Selecting from crystals of space group P-4m2 by degree of spin polarisation near the Fermi level

Sought: a crystal among 8 crystals of space group P-4m2 with a degree of spin polarisation near the Fermi level of 17.9 %, to within 2.0 %. Calculations use LDA in the unnamed code, one candidate after another. From earlier calculations, the volume per atom of every candidate is already known.

```
candidate    volume per atom (Å³)
Cr2SeO                      14.70
Fe2Co3Ni3                   10.20
La2Co3AuSi4                 16.04
V3Fe3Co2                    10.93
MnCoNi3Pd3                  11.89
La2Mn3AuSi4                 16.71
La2Fe3AuSi4                 16.14
HfVO4                        9.70
```

For crystals of space group P-4m2, earlier results show that the degree of spin polarisation near the Fermi level is mostly lower when the volume per atom is larger, so the next candidate is chosen with that in mind.

1. The search starts with HfVO4, which gives 97.0 %.
2. Too high, so the search moves to a larger volume per atom. La2Mn3AuSi4, at 16.71 Å³, gives 18.3 %.

This crystal meets the target within the tolerance, which ends the search.